Using the unnamed code with HSE06, we calculate the Debye temperature of 15 crystals of space group Cmmm, one at a time, until one reaches 339.6 K within 20.0 K. Earlier calculations give the volume per atom of each candidate, listed below.

| candidate | volume per atom (Å³) |
|---|---|
| Al4Ni3Pt | 12.426 |
| HfSnO4 | 12.326 |
| CoIr2Sn3 | 18.627 |
| Co2IrSn3 | 17.538 |
| Zn2CdCo6Si3 | 11.353 |
| InMoO4 | 11.922 |
| Al3Rh5 | 13.367 |
| Al4Ni3Ag | 12.832 |
| TaNbAl10Pt4 | 15.244 |
| InWO4 | 11.940 |
| ZrTaCo4Si4 | 12.692 |
| Zr3VC4 | 11.798 |
| AlMoO4 | 9.745 |
| LaWO4 | 14.337 |
| HfTi2N | 14.756 |

Since earlier results for crystals of space group Cmmm mostly pair a larger volume per atom with a lower Debye temperature, we choose candidates accordingly. Starting with Al4Ni3Ag, we obtain a Debye temperature of 460.3 K. The result is above the target. Next is HfTi2N, with a larger volume per atom of 14.756 Å³, giving 497.4 K. Against expectation, HfTi2N moved the result away from the target. The volume per atom is clearly only part of the picture, and we continue. To bring the value down, the search moves to a larger volume per atom and takes Co2IrSn3 (17.538 Å³), which gives 362.0 K. By a linear estimate the target lies at a volume per atom of about 17.998 Å³. CoIr2Sn3 (18.627 Å³) is the nearest candidate left and gives 337.8 K. With this result the crystal meets the target of 339.6 K, and we stop after four runs.